Our task is to find the biaxial strain in the (001) plane at which WO2 (P4_2/mnm) has a density of 11.26 g/cm³, within 0.04 g/cm³. Calculations with LDA, run in SIESTA, will answer it. The choice is restricted to -2.4, -1.2, 0, +1.2 and +2.4 %, since these are the only settings at which a run can be made.

Our first calculation is made at 0 %. It gives 11.10 g/cm³.

So far the value is too low. Physics gives a clear hint here: stretching a crystal usually lowers its density. Following that hint, we move to −2.4 % and obtain 11.43 g/cm³.

The last two points, joined by a straight line, reach the target at about −1.2 %. At −1.2 %, the nearest setting, the result is 11.27 g/cm³.

This is within the tolerance, and the search ends here after three runs.

The following table summarizes each run described so far, keeping the order in which they were made.

| strain (%) | density (g/cm³) |
|---|---|
| 0 | 11.10 |
| −2.4 | 11.43 |
| −1.2 | 11.27 |